# Search among crystals of space group R-3m for a target product of resistivity and mean free path

Target: a product of resistivity and mean free path of 6.321 ×10⁻¹⁶ Ω m², within 1.000 ×10⁻¹⁶ Ω m². Candidates: 12 crystals of space group R-3m. Method: PBEsol in Quantum ESPRESSO, one candidate per run.

Values of volume per atom for each candidate, from earlier calculations, are listed below.

| candidate | volume per atom (Å³) |
|---|---|
| AlNiCu2 | 11.9 |
| RhIr | 13.8 |
| Cu | 11.3 |
| SrSi2 | 24.2 |
| ZrVC2 | 10.6 |
| Sc2SeS | 18.3 |
| Zn2InN | 14.7 |
| Ag | 16.7 |
| Ba2N | 33.6 |
| RuMo | 14.3 |
| RhRu | 13.4 |
| VMoC2 | 9.5 |

The selection uses a trend from earlier results for crystals of space group R-3m: where the volume per atom is larger, the product of resistivity and mean free path is mostly larger.

Ag is calculated first and gives 8.429 ×10⁻¹⁶ Ω m². Above target. Next is Zn2InN, with a smaller volume per atom (14.7 Å³). Result: 14.974 ×10⁻¹⁶ Ω m². The result for Zn2InN moved away from the target, contrary to the rule of thumb, so the volume per atom is not the only factor. The search continues. Since the value is above the target, VMoC2 is chosen next for its smaller volume per atom of 9.5 Å³. It yields 6.016 ×10⁻¹⁶ Ω m². This is the required crystal. The search is complete after three runs.